The question is which of 8 crystals of space group Ibam has a band gap of 0.7 eV, within 0.1 eV. I calculated the band gap for one candidate at a time, with LDA in GPAW 26.7.0. The crystal structures had been relaxed beforehand with PBEsol, a different method from the one used here. Each candidate's mean atomic mass is already available. I list them below.

| candidate | mean atomic mass (u) |
|---|---|
| LiAg3S2 | 65.8 |
| Na2CdSe2 | 63.3 |
| InAg3S2 | 83.8 |
| NaAg3S2 | 68.5 |
| Na2ZnS2 | 35.1 |
| Na2CdS2 | 44.5 |
| CuAg3S2 | 75.2 |
| Na2ZnSe2 | 53.9 |

The choice was guided by earlier results for crystals of space group Ibam. In those, a higher mean atomic mass mostly came with a smaller band gap.

1. Na2ZnSe2 came first. Its band gap is 1.7 eV.
2. Too high, so I picked CuAg3S2, whose mean atomic mass is higher at 75.2 u. Its result is 0.7 eV.

That settles it, after two runs in total.